## Finding a target mean nearest-neighbour distance among crystals of space group P-3m1

The question here is which of 14 crystals of space group P-3m1 reaches a mean nearest-neighbour distance of 2.601 Å, within 0.020 Å. Candidates are calculated one after the other with PBEsol, using VASP 6.6.1.

The search uses the mean atomic mass of each candidate, already known and given in this table.

| candidate | mean atomic mass (u) |
|---|---|
| Rb2LiRhF6 | 39.5 |
| BaSr2Sn3O9 | 54.2 |
| Mn2FeO3 | 35.6 |
| AlIn2SbP2 | 73.4 |
| TiAl2Ru3 | 67.5 |
| K2BaMgP2O8 | 30.7 |
| Mg3Se2S | 43.8 |
| LaFeO3 | 48.6 |
| CuAgSb2 | 103.7 |
| Cu2Ag | 78.3 |
| CaSi2Ge2 | 48.3 |
| ZnFeTe2 | 94.1 |
| Ag2Au3 | 161.3 |
| Hf2VC3 | 74.0 |

Among crystals of space group P-3m1, earlier results suggest that a higher mean atomic mass mostly goes with a larger mean nearest-neighbour distance. The search uses this to choose the next candidate. For the first candidate, LaFeO3, the calculation gives 2.172 Å. To bring the result up, the search picks a crystal with a higher mean atomic mass: CuAgSb2 (103.7 u). It gives 2.697 Å. Drawing a straight line through the last two points gives a mean atomic mass of roughly 93.6 u for the target, and the nearest remaining candidate, ZnFeTe2 (94.1 u), yields 2.601 Å. It matches the target of 2.601 Å, so the search ends here.